### Finding a crystal with a target effective hole mass among crystals that contain scandium

Suppose we need an effective hole mass of 0.54 mₑ, within 0.03 mₑ, and have 13 crystals that contain scandium to choose from. Using PBEsol in VASP, we calculate the effective hole mass of one candidate after another.

Each candidate's band gap is known from earlier calculations and is shown below.

```
candidate	band gap (eV)
Sc3AlGa4P8 (Fmm2)	1.0
Rb2ScAgCl6 (P4/mmm)	1.7
LiScO2 (R-3m)	3.8
Sc2AlInN4 (P3m1)	1.7
YSc2Al3N6 (C2)	0.8
Sc3AlInN5 (P2/m)	0.9
MgSc2O4 (I4/mmm)	2.5
Cs2ScTlCl6 (Fm-3m)	3.3
ScGaIn4N6 (C2/m)	0.5
MgSc2O4 (R3m)	2.9
LaSc3O6 (Imm2)	3.6
ScNbO4 (Pc)	2.7
Sc6AlGaN8 (C2)	0.4
```

In earlier results for crystals that contain scandium, the effective hole mass mostly rises with the band gap, so a larger band gap points to a larger effective hole mass. This guides our choice.

Candidate one is Rb2ScAgCl6, and its effective hole mass is 0.80 mₑ. Too high. We pick a crystal with a smaller band gap, Sc3AlGa4P8 (1.0 eV), and get 0.82 mₑ. This is a step in the wrong direction: Sc3AlGa4P8 breaks the rule of thumb. More than band gap matters here, and we keep looking. Since the value is too high, the next candidate has a smaller band gap: ScGaIn4N6 with 0.5 eV, giving 0.55 mₑ. ScGaIn4N6 meets the target with 0.55 mₑ, after three runs.